We search for the biaxial strain in the (001) plane that brings the density of Al3Ag (P4/mmm) to 4.885 g/cm³. The tolerance is 0.010 g/cm³. All runs use PBEsol in GPAW. We can run at -3, -2, -1 and 0 %. No other settings are possible.

At 0 %, the first run yields 4.820 g/cm³.

The value so far is too low. We know that stretching a crystal usually lowers its density. This points to −2 % as the next setting. It gives 4.952 g/cm³.

A straight line through the two latest points suggests −1.0 %. Running at −1 %, as close as the settings allow, gives 4.885 g/cm³.

The result lies within the tolerance. No further runs are needed.